Crystals of three elements: finding a match for a target band gap

Out of 10 crystals of three elements, which one has a band gap of 0.25 eV, within 0.03 eV? We calculate band gap one candidate at a time with HSE03 in VASP 6.6.1. Before any of this, the crystal structures were relaxed using PBE+D3(BJ). We already have the mean atomic mass for every candidate, listed below.

| candidate | mean atomic mass (u) |
|---|---|
| Ga2TeSe (R3m) | 87 |
| In2TeSe (R3m) | 109 |
| SnSeS (P2_1/m) | 77 |
| W2SeS3 (Pmn2_1) | 90 |
| GaIn3Se4 (Pm) | 91 |
| Sn4Se3S5 (P3m1) | 73 |
| BiSbTe3 (R3m) | 143 |
| HfSeS (P-3m1) | 97 |
| TaVSe5 (Pm) | 90 |
| Al2TeSe (R3m) | 65 |

So to pick the next candidate, we lean on what earlier results show for crystals of three elements: those with a higher mean atomic mass mostly have a smaller band gap.

We begin with TaVSe5 and get a band gap of 0.59 eV. Since the result is above the target, we pick HfSeS with its higher mean atomic mass of 97 u. That gives 1.07 eV. So HfSeS took us further from the target, even though mean atomic mass said otherwise. Mean atomic mass is only a rough guide, and the search continues. Since the result is above the target, we pick BiSbTe3 with its higher mean atomic mass of 143 u. That gives 0.24 eV. That's on target: BiSbTe3 gives 0.24 eV, and it took three runs in total.